Which strain along [1-100] under uniaxial stress gives ZnS (R3m) the transverse strain we want?

We want to know at which strain along [1-100] under uniaxial stress the transverse strain of ZnS (R3m) comes to -0.170 %, allowing 0.030 % either way. SevenNet-0 calculations in SevenNet will tell us. Keep in mind that runs exist for -1, -0.5, +0.5 and +1 % only.

Starting at -0.5 %, we obtain 0.150 %.

The current value is too high. We know that a crystal that is stretched in one direction usually shrinks across it. That points to +0.5 % as the next setting, and it gives -0.150 %. This is within the tolerance, so the search ends here.